To find which of 14 crystals of space group I-4m2 that contain sulfur reaches a maximum zone-centre phonon frequency without LO shift of 450 cm⁻¹ within 4 cm⁻¹, calculations with Stillinger-Weber in LAMMPS 22 Jul 2025 are made candidate by candidate.

For each candidate, earlier calculations give the bulk modulus shown in the table.

| candidate | bulk modulus (GPa) |
|---|---|
| Zn2HgS3 | 76.7 |
| Cd5Te2S3 | 51.2 |
| ZnHg4S5 | 72.1 |
| Hg5SeS4 | 64.6 |
| Hg3SeS2 | 62.2 |
| ZnHg2SeS2 | 66.9 |
| Hg5TeS4 | 61.5 |
| Cd3Se2S | 55.9 |
| Cd2HgSe2S | 55.3 |
| Cd2HgSeS2 | 60.6 |
| ZnHg2S3 | 74.6 |
| Cd3SeS2 | 58.4 |
| CdHg4S5 | 67.0 |
| Zn3Te2S | 76.5 |

Earlier results for crystals of space group I-4m2 that contain sulfur show that those with a higher bulk modulus mostly have a higher maximum zone-centre phonon frequency without LO shift, which guides the choice among these candidates.

For Cd2HgSe2S, the first candidate, the result is 367 cm⁻¹. The value falls short, so the choice falls on a higher bulk modulus: ZnHg4S5 (72.1 GPa) yields 430 cm⁻¹. Next, because the value is too low, comes Zn3Te2S, whose bulk modulus of 76.5 GPa is higher. Its result is 414 cm⁻¹. With Zn3Te2S, the result moved further from the target, against the guide, so the bulk modulus alone does not settle the matter. The search goes on. Since the result is too low, the next candidate has a higher bulk modulus. This is Zn2HgS3, at 76.7 GPa, and it gives 453 cm⁻¹. Since this is within the tolerance of the target value, this crystal is the one that was looked for, found after four runs.